Finding the pressure that gives Ti (P6/mmm) a chosen Drude plasma energy

In this search, the setting that changes is the pressure, and the goal is a Drude plasma energy of 3.339 eV for Ti (P6/mmm), within 0.030 eV. All runs use PBE in VASP. The calculations can only be carried out at a fixed set of settings, namely 0, 3, 6 and 12 GPa.

The first run, at 0 GPa, gives 2.966 eV.
The first run already used a setting at one end of the available range, and its result came out too low. That leaves only settings on one side to try, so the next run uses 6 GPa. It gives 3.323 eV.
The target of 3.339 eV has now been reached closely enough, and the search finishes after two runs.